Calculations with SevenNet-l3i5, performed with SevenNet 0.13.0, are used to establish at which strain along [001] under uniaxial stress the uniaxial stress of BaSrHf2O6 (P4/mmm) comes to 5.570 GPa within 0.600 GPa. The settings open to calculation are restricted to -2, -1, +1 and +2 %.

The search is begun at −2 %, where −6.446 GPa is obtained. The value obtained so far is too low. Since more stretching needs more tensile stress, the next run is made at −1 %, which gives −3.063 GPa. A linear estimate from the last two runs places the target at about +1.6 %. The run is therefore made at +2 %, the nearest available setting, and yields 5.240 GPa. This is within the tolerance, and the search ends.